# Finding the thickness of a film with (110) faces that gives GaAs (zinc blende) a chosen mean nearest-neighbour distance

At which thickness of a film with (110) faces does the mean nearest-neighbour distance of GaAs (zinc blende) reach 2.4111 Å, to within 0.0020 Å? Calculations with PBEsol in GPAW are used to find out. Runs are possible at 4, 8, 12.1 and 16.1 Å and at no other settings.

At 12.1 Å, the starting point, the result is 2.4506 Å. Too high, then. Since one run alone does not indicate the direction, we make a second at 4 Å and obtain 2.4099 Å. This is within the tolerance of the target, and the search is complete.